Matching a target maximum zone-centre phonon frequency without LO shift within a set of crystals that contain zirconium

This page tracks a search through 12 crystals that contain zirconium for a maximum zone-centre phonon frequency without LO shift of 379.1 cm⁻¹ within 20.0 cm⁻¹, with each candidate calculated separately in MACE at the MACE-MPA-0 level.

Earlier calculations already give the mean nearest-neighbour distance of each candidate, as listed in the table below.

| candidate | structure | mean nearest-neighbour distance (Å) |
|---|---|---|
| PbZrO3 | P4mm | 2.16 |
| Zr3Hf2O10 | C2/m | 2.21 |
| ZrCr2 | cubic Laves | 2.68 |
| ZrHfN2O | I4mm | 2.05 |
| ZrMoSi4 | F222 | 2.60 |
| ZrGa2 | Cmcm | 2.76 |
| ZrHfSiGeS8 | I-4 | 2.29 |
| Sr2ZrHfO6 | P2_1/c | 2.19 |
| Zr2HfGeSe8 | Pmm2 | 2.60 |
| Zr2SiGe | Pmmm | 2.74 |
| Zr2HfTiSe8 | C222 | 2.61 |
| Zr3HfO8 | P-4m2 | 2.08 |

For crystals that contain zirconium, earlier results suggest that the mean nearest-neighbour distance and the maximum zone-centre phonon frequency without LO shift mostly move in opposite directions, so those with a larger mean nearest-neighbour distance tend to have a lower maximum zone-centre phonon frequency without LO shift. This guides the choice. Starting with Zr2HfGeSe8, the maximum zone-centre phonon frequency without LO shift is 259.7 cm⁻¹. Below target. A candidate with a smaller mean nearest-neighbour distance is taken: ZrHfSiGeS8, mean nearest-neighbour distance = 2.29 Å, giving 390.0 cm⁻¹. This is the crystal we were looking for, so the search ends here, after two runs.